Among 9 crystals of space group P3m1, we looked for one with a minimum optical phonon frequency of 21.3 cm⁻¹, within 0.9 cm⁻¹. The minimum optical phonon frequency was calculated with PBE in the unnamed plane-wave code, candidate by candidate. We started from earlier results. The table gives the volume per atom for each candidate.

| candidate | volume per atom (Å³) |
|---|---|
| Si3Ge3Sn2 | 25.26 |
| CdHgS2 | 26.46 |
| Ge2Sn3C | 25.28 |
| Ga3InSb2As2 | 28.38 |
| ZnSn2Te2Se | 30.74 |
| GaIn2As2P | 26.60 |
| Sc3Ga5N8 | 12.83 |
| Hg3TeS2 | 30.03 |
| ZnCdTe2 | 32.84 |

For crystals of space group P3m1, earlier data linked volume per atom and minimum optical phonon frequency. A larger volume per atom mostly came with a lower minimum optical phonon frequency. That guided which candidate we tried. First came Si3Ge3Sn2. Its minimum optical phonon frequency was 39.6 cm⁻¹. This was too high. We picked ZnCdTe2, with a larger volume per atom of 32.84 Å³. The result was 20.8 cm⁻¹. This crystal met the target of 21.3 cm⁻¹. The search ended.